The question was which of 15 crystals that contain aluminium comes to a formation energy of -0.894 eV/atom, within 0.050 eV/atom. I calculated the formation energy one candidate at a time with PBEsol in VASP 6.6.1. Each candidate's volume per atom was already available from earlier calculations, and the table below lists them.

| candidate | volume per atom (Å³) |
|---|---|
| TaAlN2 (P-6) | 10.48 |
| Zr4AlSiN2 (P-6m2) | 15.60 |
| AlCoNiCu (I-4m2) | 11.22 |
| Al5Ga3C2O8 (P1) | 12.95 |
| Al3Cu2Ag (C2) | 14.25 |
| AlW (P3m1) | 15.58 |
| Ga3AlN4 (Cm) | 11.14 |
| NaAlCd2Te4 (I-42m) | 34.04 |
| ScAl3B2N6 (P1) | 9.16 |
| TiAlW (Fmm2) | 15.64 |
| Al6NiPt2Ru3 (Cmmm) | 13.28 |
| Al2In3As4N (R3m) | 23.34 |
| Al2Ni2CuAg (Amm2) | 14.87 |
| Al3NiCuRh (P4mm) | 12.61 |
| Zn2AlPd (F-43m) | 14.07 |

The choice was guided by earlier results for crystals that contain aluminium, where those with a larger volume per atom mostly also have a higher formation energy.

For Al2Ni2CuAg, the first one I calculated, the result was -0.141 eV/atom. To bring the value down, the next candidate needed a smaller volume per atom, so I took ScAl3B2N6 (9.16 Å³), which gave -1.328 eV/atom. From a straight line through the last two results I estimated a volume per atom of about 11.25 Å³, and AlCoNiCu, at 11.22 Å³, was the closest one still untried. Its result was -0.211 eV/atom. A straight line through the last two results puts the target at a volume per atom of about 9.96 Å³. Of the crystals left, TaAlN2 comes nearest, at 10.48 Å³, and it gave -0.881 eV/atom. That makes this crystal the one being looked for, and the search stops here.